Screening films that contain gallium by ionisation energy

Problem: which of 9 films that contain gallium has an ionisation energy of 5.236 eV, within 0.070 eV? The ionisation energy is calculated with HSE06@PBE in GPAW 26.7.0, one candidate at a time. Before these calculations, the structures were relaxed with r2SCAN. The table gives the band gap of the candidates, taken from earlier calculations.

```json
[
  {"candidate": "Ga3As2P(010)", "crystal structure": "Imm2", "film": "5.9 Å", "band gap (eV)": 1.00},
  {"candidate": "AlGa3P2N2(010)", "crystal structure": "Cm", "film": "5.3 Å", "band gap (eV)": 1.91},
  {"candidate": "GaInO3(11-20)", "crystal structure": "R3c", "film": "10.5 Å", "band gap (eV)": 2.91},
  {"candidate": "AlGaSbAs(11-20)", "crystal structure": "P3m1", "film": "6.3 Å", "band gap (eV)": 1.02},
  {"candidate": "Ga6As5P(010)", "crystal structure": "Cm", "film": "17.9 Å", "band gap (eV)": 1.51},
  {"candidate": "ZnGa2S4(101)", "crystal structure": "I-42m", "film": "18.6 Å", "band gap (eV)": 3.01},
  {"candidate": "Ga5P4N(100)", "crystal structure": "Imm2", "film": "5.6 Å", "band gap (eV)": 1.39},
  {"candidate": "Ga3InAs2P2(010)", "crystal structure": "Cm", "film": "10.0 Å", "band gap (eV)": 1.53},
  {"candidate": "GaAs(110)", "crystal structure": "zinc blende", "film": "14.3 Å", "band gap (eV)": 1.37}
]
```

Within films that contain gallium, earlier results show that candidates with a larger band gap mostly have a higher ionisation energy. The next candidate is chosen accordingly.

The search begins with ZnGa2S4(101), which gives 7.069 eV.

To lower the result, Ga3InAs2P2(010) is taken next, with a smaller band gap of 1.53 eV. It gives 5.481 eV.

Fitting a straight line to the last two results gives a band gap of roughly 1.30 eV. Of those left, GaAs(110) (1.37 eV) is nearest, and its value is 5.257 eV.

The tolerance is met, and the search ends with this crystal.